I looked for an effective hole mass of 1.48 mₑ, within 0.07 mₑ, among 11 crystals that contain calcium. Each candidate was calculated in turn, using r2SCAN in VASP 6.6.1.

Here is the minimum direct gap of each candidate from earlier calculations.

| candidate | structure | minimum direct gap (eV) |
|---|---|---|
| Ca2MgS3 | P-3m1 | 3.804 |
| CaMgAsBr | Pmm2 | 1.729 |
| Ca2AsF | P-3m1 | 0.374 |
| CaHfN2 | I4_1/amd | 0.530 |
| CaF2 | fluorite | 8.240 |
| Ca3Te2Se | P-6m2 | 2.922 |
| CaCl2 | rutile | 5.946 |
| BaCaPI | Pmm2 | 1.335 |
| SrCaTe2 | P4/mmm | 2.058 |
| CaAs2C | R-3m | 0.920 |
| SrCaCd4As4 | C2/m | 0.684 |

Earlier results for crystals that contain calcium show that those with a larger minimum direct gap mostly have a larger effective hole mass. I used that to pick the next candidate.

1. I started with SrCaTe2, which gave 0.36 mₑ.
2. Too low. Next was CaCl2, with a larger minimum direct gap of 5.946 eV. The result was 2.14 mₑ.
3. The last two results, on a straight line, call for a minimum direct gap near 4.504 eV. Among the remaining crystals, Ca2MgS3 is closest with 3.804 eV. Its result was 0.56 mₑ.

I stopped the search after three runs. We were aiming at 1.48 mₑ, and the crystal did not turn up. From the results and the search rule, its minimum direct gap should be between 3.804 eV and 5.946 eV. There is no untried candidate in that range. The nearest result was for CaCl2, at 2.14 mₑ.